The task is to determine the strain along [100] under uniaxial stress at which the band gap of B3PN2 (Imm2) reaches 3.43 eV, within 0.03 eV. This is addressed by calculations with GFN1-xTB in tblite. Only the following settings can be evaluated: -1.6, -0.8, 0, +0.8 and +1.6 %.

A first calculation at 0 % yields 3.20 eV. Since the result falls short of the target and the direction is not yet known, a further run is made at -0.8 %, giving 3.07 eV. Using a linear estimate from the last two runs, the target lies at about +1.42 %. The nearest available setting, +1.6 %, gives 3.44 eV. This meets the tolerance, and the search is complete after three runs.